Which of 13 crystals of four elements has a density of states near the Fermi level of 0.40 states/eV per atom, within 0.01 states/eV per atom? The density of states near the Fermi level is calculated with HSE06 in the unnamed code, one candidate at a time. For the record, r2SCAN was used to relax the crystal structures before these values were calculated.

Already known for all candidates is the mean atomic mass, listed below.

| candidate | structure | mean atomic mass (u) |
|---|---|---|
| TiTaV2Si4 | Pmm2 | 55.38 |
| NiCuAgSn | P2_1/m | 87.20 |
| TiNb2CN2 | Amm2 | 45.62 |
| Ga2In2Sb3As | R3m | 101.16 |
| Nb2VCN2 | Amm2 | 46.13 |
| HfWMoN3 | Imm2 | 83.38 |
| Al4CoNiRu2 | I4/mmm | 53.46 |
| Ba2ScHfO6 | Fm-3m | 59.41 |
| Ba2ScZrO6 | Fm-3m | 50.68 |
| Ba2ScSnO6 | Fm-3m | 53.43 |
| Ti3TaSi2Ge2 | Pmmm | 65.75 |
| TiTaMo2Si4 | Pmm2 | 66.63 |
| Ba2ScTiO6 | Fm-3m | 46.35 |

For crystals of four elements, earlier data suggest the mean atomic mass and the density of states near the Fermi level mostly move in opposite directions: a higher mean atomic mass usually means a lower density of states near the Fermi level. This steers the search.

For the first candidate, Ba2ScZrO6, the calculated density of states near the Fermi level is 0.50 states/eV per atom. Above target. Next is Ti3TaSi2Ge2, chosen for its higher mean atomic mass (65.75 u), and it gives 0.45 states/eV per atom. Joining the last two results with a straight line suggests a mean atomic mass near 80.82 u. Among those left, HfWMoN3 is nearest with 83.38 u. It comes out at 0.38 states/eV per atom. Too low, so the next pick has a lower mean atomic mass. That is TiTaMo2Si4, at 66.63 u, and it comes out at 0.40 states/eV per atom. The candidate TiTaMo2Si4 meets the target with 0.40 states/eV per atom, after four runs.